I want the biaxial strain in the (001) plane that brings the minimum direct gap of SrTiO3 (I4/mcm) to 1.79 eV, within 0.01 eV, and I find it through PBEsol calculations in VASP. The workflow only runs at a fixed set of settings, so I can choose among -1.5, -0.75, 0, +0.75 and +1.5 % and no other values.

Starting at 0 %, I get 1.92 eV.

Since the result is too high and one point does not show the direction, I add a run at +1.5 %. It yields 1.79 eV. With that, the target is met and no further runs are needed.